## Selecting from crystals of space group P2_13 by minimum direct gap

Target: a minimum direct gap of 6.07 eV, within 0.20 eV, among 11 crystals of space group P2_13. Candidates are computed one by one using r2SCAN in VASP 6.6.1. Relaxation of the structures was done earlier with PBEsol.

The mean atomic mass is already known for all candidates:

\begin{tabular}{lr}
\hline
candidate & mean atomic mass (u) \\
\hline
SnSO & 56 \\
NaIO3 & 40 \\
RuGe & 87 \\
NaO3F & 18 \\
FeSi & 42 \\
ZrSO & 46 \\
NaClO3 & 21 \\
HfSO & 76 \\
NaBrO3 & 30 \\
CoSbS & 71 \\
RuSi & 65 \\
\hline
\end{tabular}

The choice is guided by earlier results for crystals of space group P2_13: where the mean atomic mass is higher, the minimum direct gap is mostly smaller.

1. For RuGe, the first candidate, the result is 0.31 eV.
2. Too low. Next is NaClO3, with the lower mean atomic mass of 21 u, giving 6.20 eV.

That matches 6.07 eV within tolerance, and this crystal is the one looked for, found after two runs.